Search among point defects in crystals that contain arsenic for a target change in volume per atom

This entry searches 11 point defects in crystals that contain arsenic for one with a change in volume per atom of -1.061 %, within 0.100 %. Candidates are calculated one by one with PET-OMAD-S in UPET 0.3.1. Distance to the site's neighbours for each candidate, from earlier calculations:

| candidate | crystal structure | defect | mean distance to neighbours (Å) |
|---|---|---|---|
| Ga3AlAs4 | I222 | Zn-doped, +0.5% biaxial strain in the (100) plane, cell of 32 atoms | 2.4359 |
| In8As5N3 | I-4m2 | Ge-doped, cell of 32 atoms | 2.6013 |
| AlGa2InAs4 | P3m1 | 12.5% Sn | 2.6228 |
| TaSiAs | P4/nmm | 12.5% Zr | 2.7233 |
| GaInSbAs | P3m1 | S-doped, cell of 36 atoms | 2.6238 |
| In6AsN5 | R3 | 16.7% Ti | 1.9603 |
| Al2In4Sb5As | P3m1 | Ge-doped, cell of 36 atoms | 2.5417 |
| Al2Ga2Sb3As | R3m | 16.7% Sn | 2.6881 |
| Ga2AsN | P3m1 | 25% Ge | 2.4275 |
| Al7As5P2 | R3m | Sn-doped, cell of 42 atoms | 2.5611 |
| BaFe2AsP | I4mm | Cs-doped, cell of 25 atoms | 3.6514 |

Trend for point defects in crystals that contain arsenic: larger distance to the site's neighbours, mostly larger change in volume per atom. Used to guide the search.

First candidate: AlGa2InAs4 with 12.5% Sn, with 1.492 %. Too high, so the search moves to a smaller distance to the site's neighbours. In6AsN5 with 16.7% Ti has 1.9603 Å and gives -3.815 %. A straight line through the last two points meets the target near a distance to the site's neighbours of 2.3041 Å. Among those left, Ga2AsN with 25% Ge is nearest with 2.4275 Å. Its result is -1.125 %. This crystal meets the target. Done.